Searching crystals that contain nitrogen for a chosen formation energy

The task is to find which of 10 crystals that contain nitrogen has a formation energy of -1.9614 eV/atom, within 0.0700 eV/atom. We shall calculate the formation energy with SG4 in VASP 6.6.1, taking one candidate after another.

The table below lists the volume per atom of each candidate, taken from earlier calculations.

\begin{tabular}{lrr}
\hline
candidate & structure & volume per atom (Å³) \\
\hline
Al2AsN & Cm & 15.309 \\
Al6As5N & P31m & 19.968 \\
MgGeN2 & I-42d & 11.687 \\
ScHfN2 & R-3m & 11.225 \\
Ga2In5N7 & R3m & 14.283 \\
Al2In3AsP2N2 & Pm & 19.206 \\
Al4GaAs3N2 & I-4m2 & 17.029 \\
ScTiN2 & R-3m & 10.098 \\
Al6AsN5 & P31m & 11.856 \\
Ti4CN2 & I4/mmm & 10.767 \\
\hline
\end{tabular}

Among crystals that contain nitrogen, a larger volume per atom has mostly gone with a higher formation energy in earlier results, and this helps us decide what to try next.

Our first calculation is for Al4GaAs3N2, and it gives -0.3377 eV/atom.

The result is above the target, so the next candidate should have a smaller volume per atom. We choose ScTiN2, with 10.098 Å³, and get -1.9354 eV/atom.

This lies within the tolerance, so we have found our crystal after two runs.